Finding the pressure that sets the lattice parameter c of LaInPdO4 (I4mm)

The question is at which pressure the lattice parameter c of LaInPdO4 (I4mm) reaches 11.3996 Å, within 0.0300 Å. Calculations with MACE-MPA-0 in MACE 0.3.16 answer it. Runs are available only at 0, 4, 8 and 16 GPa.

The first setting is 0 GPa. It gives 11.9059 Å.

The last result was too high. The next setting was chosen on the side indicated by a known effect. That effect is that pressure usually shortens the lattice parameters. With 8 GPa, the value is 11.6007 Å.

A straight line through the last two results meets the target near 13.3 GPa. The run at 16 GPa gives 11.3795 Å.

This is within the tolerance of the target, so the search stops.